We look for a crystal with a minimum direct gap of 1.7 eV, give or take 0.1 eV, among 14 crystals that contain hafnium. The minimum direct gap is computed for one candidate after another, with vdW-DF-cx in SIESTA 5.4.2.

Earlier calculations give the formation energy of each candidate, listed below.

```json
[
  {"candidate": "HfWO5", "structure": "I4mm", "formation energy (eV/atom)": -2.6986},
  {"candidate": "CaHfN2", "structure": "P4/nmm", "formation energy (eV/atom)": -1.8201},
  {"candidate": "HfNiGe", "structure": "half-Heusler", "formation energy (eV/atom)": -0.7553},
  {"candidate": "ZrHfO4", "structure": "P2_1/c", "formation energy (eV/atom)": -3.6608},
  {"candidate": "HfSiC2", "structure": "P6_3mc", "formation energy (eV/atom)": -0.0662},
  {"candidate": "Ba2HfPbO6", "structure": "P4/mmm", "formation energy (eV/atom)": -2.7883},
  {"candidate": "ZrHfO4", "structure": "R-3m", "formation energy (eV/atom)": -3.6895},
  {"candidate": "HfO2", "structure": "rutile", "formation energy (eV/atom)": -3.7072},
  {"candidate": "HfS2", "structure": "CdI2 type", "formation energy (eV/atom)": -1.7947},
  {"candidate": "HfCl4", "structure": "P2/c", "formation energy (eV/atom)": -2.1235},
  {"candidate": "BaSrHf2O6", "structure": "Amm2", "formation energy (eV/atom)": -3.7462},
  {"candidate": "HfZn4Si2GeN8", "structure": "P1", "formation energy (eV/atom)": -0.9699},
  {"candidate": "BaHfN2", "structure": "P4/nmm", "formation energy (eV/atom)": -1.8114},
  {"candidate": "LiHfAlPd", "structure": "F-43m", "formation energy (eV/atom)": -0.5699}
]
```

For crystals that contain hafnium, earlier calculations suggest that the formation energy and the minimum direct gap tend to move in opposite directions: a higher formation energy mostly means a smaller minimum direct gap. That guides which candidate to try.

First up is BaSrHf2O6, with a minimum direct gap of 3.8 eV.

The value lies above the target, and HfS2, whose formation energy of -1.7947 eV/atom is higher, is tried next. The result is 1.8 eV.

That fits the target of 1.7 eV, so this crystal is the answer.